The aim is to find which of 9 crystals that contain nitrogen has a shear modulus of 135.93 GPa, to within 4.00 GPa. The shear modulus is calculated for one candidate at a time with MACE-MPA-0 in MACE 0.3.16. The formation energy of each candidate is known from earlier calculations and is listed below.

```
candidate	structure	formation energy (eV/atom)
Al5P3N2	R3m	-0.686
TaNb4VN6	P-6	-0.918
Al2GaAsN2	Imm2	-0.733
ScInN2	P-4m2	-0.790
ZrHfTiN3	P-3m1	-1.760
AlIn3Sb3N	P3m1	0.123
LaY3Si6N8O6	Cm	-2.193
YSc4In3N8	Pm	-1.063
TiNbN2	C2/m	-1.391
```

Earlier results for crystals that contain nitrogen show that those with a higher formation energy mostly have a lower shear modulus, and this guides the choice of candidates. Starting with AlIn3Sb3N gives a shear modulus of 5.32 GPa. With the value below the target, a candidate with a lower formation energy is needed, and ZrHfTiN3 (-1.760 eV/atom) gives 135.60 GPa. That matches the target of 135.93 GPa to within tolerance, so this crystal is the one sought, found after two runs.